**Adjusting pressure to reach a target volume per atom in VCo2NiSi2 (Pmn2_1)**

For VCo2NiSi2 (Pmn2_1), the pressure is varied until the volume per atom comes to 11.440 Å³ within 0.020 Å³, with each run calculated by SevenNet-l3i5 in SevenNet. We can run the calculations at 0, 2, 4 and 6 GPa, and at no other settings.

Starting at 2 GPa, the calculation gives 11.552 Å³.

The value so far is too high. Because pressure lowers the volume per atom, the next run uses 6 GPa, which gives 11.337 Å³.

A straight line through the last two runs reaches the target at about 4.1 GPa. The nearest available setting is 4 GPa, which gives 11.442 Å³.

That is close enough to 11.440 Å³, and the search stops after three runs.